**Finding the pressure that gives TiCu (P4/nmm) its desired basal-plane product of resistivity and mean free path**

At which pressure does the basal-plane product of resistivity and mean free path of TiCu (P4/nmm) reach 9.152 ×10⁻¹⁶ Ω m², within 0.020 ×10⁻¹⁶ Ω m²? Calculations with PBEsol in the unnamed code are used to answer this question. Calculations are available only at the following settings: 0, 1.5, 3, 4.5 and 6 GPa.

Starting at 0 GPa gives a value of 9.465 ×10⁻¹⁶ Ω m². Since the first run already used an extreme setting and its result came out too high, there was no choice about the direction of the next step. That step was 1.5 GPa, with a result of 9.371 ×10⁻¹⁶ Ω m². A straight line through the previous two results meets the target at approximately 5.0 GPa. Running at the nearest available setting, 4.5 GPa, gives 9.214 ×10⁻¹⁶ Ω m². On a linear estimate from the last two runs, the target lies near 5.7 GPa. The nearest setting on offer is 6 GPa, with a result of 9.153 ×10⁻¹⁶ Ω m². The result falls within the tolerance, which concludes the search.

The following table summarises each of these runs in turn, from the first to the last.

| pressure (GPa) | basal-plane product of resistivity and mean free path (×10⁻¹⁶ Ω m²) |
|---|---|
| 0 | 9.465 |
| 1.5 | 9.371 |
| 4.5 | 9.214 |
| 6 | 9.153 |